Search over strain along [001] under uniaxial stress for a target volume per atom in ZrO2 (I4_1/amd)

At which strain along [001] under uniaxial stress does the volume per atom of ZrO2 (I4_1/amd) come to 14.47 Å³, within 0.01 Å³? This is determined by calculations with PET-OMat-S+D3(BJ) in UPET 0.3.1. No settings other than -1.5, 0, +1.5 and +3 % can be run.

Starting at 0 %, the result is 14.39 Å³.

The result so far is too low, and stretching a crystal usually gives it more volume. On that basis the search continues with +3 %, which returns 14.55 Å³.

A straight line through the last two runs reaches the target at about +1.5 %. The nearest available setting, +1.5 %, gives 14.47 Å³.

This is within tolerance of the target, and the search ends.